Using PBEsol in the unnamed code, I compute the maximum zone-centre phonon frequency without LO shift of one candidate after another among 12 crystals of space group P4/mmm until one is at 359 cm⁻¹ to within 20 cm⁻¹.

I collected the mean nearest-neighbour distance of the candidates from earlier calculations:

```
candidate  mean nearest-neighbour distance (Å)
Al6WMo                                    2.68
TaAl3Ni2                                  2.53
Mg2AsH                                    2.28
AgIr2W                                    2.70
TiTa2Mo3                                  2.75
Sc2AlGa                                   2.88
PdRuSi2                                   2.55
Zn2CuAg                                   2.57
HfMoSi4                                   2.63
HfSnPb2O6                                 2.21
NbMo3                                     2.74
K2HF                                      2.70
```

Previous results for crystals of space group P4/mmm link a larger mean nearest-neighbour distance with a lower maximum zone-centre phonon frequency without LO shift in most cases, and I choose the next candidate with that in mind.

Starting with HfSnPb2O6, I get a maximum zone-centre phonon frequency without LO shift of 758 cm⁻¹. That is too high, so next is a crystal with a larger mean nearest-neighbour distance: Zn2CuAg, at 2.57 Å. It gives 193 cm⁻¹. The linear estimate from the last two results is a mean nearest-neighbour distance of about 2.46 Å. The closest remaining candidate is TaAl3Ni2, at 2.53 Å, which gives 358 cm⁻¹. Good enough: this crystal meets the target, and it took three runs.